Which of the crystals that contain beryllium had the wanted volume per atom

We looked among 12 crystals that contain beryllium for one whose volume per atom came to 6.4 Å³, within 0.6 Å³, calculating one candidate after another with PBE in the unnamed code. For each candidate, the mean atomic mass was known beforehand:

| candidate | mean atomic mass (u) |
|---|---|
| Be2CdS3 (P-6m2) | 37.77 |
| NaBeH2 (R-3m) | 8.50 |
| LiBe4 (R-3m) | 8.60 |
| SrBe4Cd (F-43m) | 39.35 |
| NaBe2 (P4/mmm) | 13.67 |
| BeCd2S2 (P4/mmm) | 59.59 |
| BeH (zinc blende) | 5.01 |
| BeC2 (P-3m1) | 11.01 |
| BeS3 (Pm-3n) | 26.30 |
| Be3PdCl3 (Pm-3m) | 34.26 |
| Be3Te2Se (I-4m2) | 60.20 |
| Be3Se (I4/mmm) | 26.50 |

This rule held for crystals that contain beryllium in earlier results: those with a higher mean atomic mass mostly had a larger volume per atom. It shaped the order of the search.

The calculation for Be3Se, the first candidate, gave 12.6 Å³. Too high, and the search moved to a lower mean atomic mass, choosing BeH (5.01 u), which gave 6.1 Å³. This crystal met the target, and the search ended there.